**Determination of the pressure that gave Al2AsP (R3m) the wanted minimum direct gap**

At which pressure does the minimum direct gap of Al2AsP (R3m) come to 2.21 eV, within 0.01 eV? revPBE+D3(BJ) calculations in CP2K were used to find out. Runs were possible only at 0, 1.5, 3 and 6 GPa.

The first run, at 0 GPa, gave 2.31 eV. The search started from an end setting, where the value was found to be too high. This left settings on one side only. 3 GPa followed and yielded 2.26 eV. A linear estimate from the last two results put the target at about 6.0 GPa. The run was made at 6 GPa, the closest setting, and gave 2.20 eV. This satisfied the target value, 2.21 eV, within the tolerance. The search was stopped after three runs.